Tuning the volume per atom of C (diamond) by pressure

At which pressure does the volume per atom of C (diamond) reach 5.553 Å³, within 0.005 Å³? We answer this with PBEsol calculations in Quantum ESPRESSO. Only the settings 0, 2, 4, 6 and 8 GPa are available for runs.

The search begins at 8 GPa, with a result of 5.532 Å³. The value so far is too low. Since pressure lowers the volume per atom, the next run uses 4 GPa. It gives 5.579 Å³. A straight line through the last two runs reaches the target at about 6.2 GPa. The nearest available setting is 6 GPa, which gives 5.555 Å³. This meets the target of 5.553 Å³ within the tolerance, and the search stops.